# Picking one of the crystals that contain scandium by its band gap

Which of 8 crystals that contain scandium has a band gap of 2.848 eV, give or take 0.100 eV? To answer this, we calculate the band gap of one candidate after another, using revPBE in SIESTA 5.4.2. Before starting, we gather the formation energy of each candidate from earlier calculations in the following table.

| candidate | structure | formation energy (eV/atom) |
|---|---|---|
| LaScO3 | cubic perovskite | −3.295 |
| ScGaO3 | cubic perovskite | −1.486 |
| ScGaN2 | R-3m | −0.974 |
| ScInCu2O4 | P2/m | −1.637 |
| ScInO3 | cubic perovskite | −1.757 |
| MgSc2C2 | P-3m1 | −0.171 |
| ScGaO3 | R32 | −2.505 |
| Sc3AlC | Pm-3m | −0.646 |

The choice of candidates is guided by earlier results for crystals that contain scandium, in which a higher formation energy mostly comes with a smaller band gap. Our first choice is ScInCu2O4. Its band gap is 1.171 eV. That falls short of the target, so we move to LaScO3, which has a lower formation energy of −3.295 eV/atom. The calculation gives 2.878 eV. That makes this crystal the one sought, and no further candidates need to be checked.